## Which pressure gives AlBN2 (Pmm2) the right band gap

The question here is at which pressure the band gap of AlBN2 (Pmm2) reaches 3.68 eV, within 0.01 eV. We'll answer it with HSE06@PBE calculations in GPAW. For the structures, we started from ones relaxed with r2SCAN+D3(BJ). We can only run it at 0, 1, 2 and 4 GPa, so those are the settings to pick from.

Our first run is at 0 GPa, and it comes out at 3.65 eV. Too low on the first try, and that was at the end of the range, so there is nothing further in that direction. We go to 2 GPa, which comes out at 3.72 eV. From a straight line through the last two runs, the target should be around 0.9 GPa. We run at 1 GPa, the nearest available setting, and get 3.68 eV. That lands inside the tolerance around the target of 3.68 eV, so we stop.